Tuning the maximum zone-centre phonon frequency without LO shift of Ge (diamond) by varying the biaxial strain in the (111) plane

Runs with Tersoff in LAMMPS were used to locate the biaxial strain in the (111) plane at which the maximum zone-centre phonon frequency without LO shift of Ge (diamond) equals 327.2 cm⁻¹ to within 1.0 cm⁻¹. Only -2, -1, 0, +1 and +2 % are available as settings for the runs.

The first run, at 0 %, gives 330.0 cm⁻¹. The value is above the target. With a single point the direction is unknown, so I tried -1 % next, which gives 338.9 cm⁻¹.

That moved away from the target, so I switched to +1 %, on the opposite side, which gives 326.8 cm⁻¹. That is within the tolerance, so the search stops here.